Matching a desired band gap across crystals that contain rubidium

Among 9 crystals that contain rubidium, we searched for one with a band gap of 2.892 eV, within 0.090 eV, calculating one candidate at a time with GPAW 26.7.0 at the LDA level. The crystal structures used in these calculations had previously been relaxed at the PBEsol level. Each candidate's mean atomic mass, known in advance, is listed below.

```
candidate,mean atomic mass (u)
Rb2AlGaO4 (F-43m),41.5
RbGaO2 (Fd-3m),46.8
Cs2RbKS6 (Cm),58.3
Rb2PdC2 (P-3m1),60.3
RbTiCuN2 (P-4m2),45.0
RbAuSe (Cmcm),120.5
RbNaTiO3 (C2/c),34.1
Rb2KTaO8 (I-42m),43.2
RbAuTe (Pmma),136.7
```

For crystals that contain rubidium, earlier results indicate that the band gap is mostly smaller where the mean atomic mass is higher. We use this to guide the choice.

For the first candidate, RbGaO2, the calculation gives 2.467 eV. Since the result falls short of the target, we moved to a lower mean atomic mass and calculated RbNaTiO3 (34.1 u), obtaining 3.516 eV. On a linear estimate from the two most recent results, the target corresponds to a mean atomic mass near 41.7 u. The closest remaining candidate is Rb2AlGaO4, at 41.5 u. Its result is 2.896 eV. This crystal is therefore the one that was looked for, and the search ends after three runs.